Finding a crystal with a required density among crystals of space group Pmma

Here we search 9 crystals of space group Pmma for one with a density of 9.132 g/cm³, accepting a deviation of 0.200 g/cm³. The calculations, made one candidate at a time, use PBE in VASP. Before we begin, we collect the known values of mean atomic mass for all candidates in a table.

| candidate | mean atomic mass (u) |
|---|---|
| InP | 73 |
| Ti2TeS | 64 |
| ErBe | 88 |
| KNa | 31 |
| SmH3 | 38 |
| LiOs | 99 |
| Ba2S | 102 |
| ScTa | 113 |
| Zn3SnO | 66 |

To choose among the candidates, we can draw on earlier results for crystals of space group Pmma. In these, crystals with a higher mean atomic mass mostly have a higher density. The first candidate is KNa, with a calculated density of 0.959 g/cm³. The result lies below the target. We therefore turn to ScTa, which has a higher mean atomic mass of 113 u, and obtain 9.118 g/cm³. With this result we have found the crystal we were looking for, and no further candidates need to be examined.